### Crystals that contain yttrium with a given bulk modulus

Among 11 crystals that contain yttrium, one with a bulk modulus of 151 GPa within 5 GPa is sought. PET-OMat-S calculations in UPET treat one candidate at a time. Known formation energy of the candidates, from earlier calculations:

| candidate | formation energy (eV/atom) |
|---|---|
| LaYRh6Sn4 (P6/mmm) | -0.6047 |
| YIrC2 (Amm2) | -0.3453 |
| YSc4N5 (C2/m) | -1.8992 |
| YZnIn (Imma) | -0.3804 |
| YInN2 (Cm) | -0.7734 |
| KYAl2Au2 (Cm) | -0.3569 |
| YAl2SiGe (P-3m1) | -0.4002 |
| Y3Al2InN6 (P31m) | -1.1343 |
| YAl3 (Cu3Au type) | -0.4079 |
| YAlN2 (P4/mmm) | -1.0779 |
| Y3Sc3FeSbP (Pm) | -0.6432 |

Among crystals that contain yttrium, a higher formation energy has mostly gone with a lower bulk modulus in earlier results. The choice of the next candidate relies on this, within crystals that contain yttrium only.

The search begins with YAlN2, whose bulk modulus comes out at 176 GPa. Above target, so a higher formation energy is needed. Y3Sc3FeSbP, at -0.6432 eV/atom, gives 65 GPa. This is too low, so a crystal with a lower formation energy is next: YInN2, with -0.7734 eV/atom. It gives 150 GPa. This matches the target of 151 GPa within the tolerance, so the crystal is the one looked for.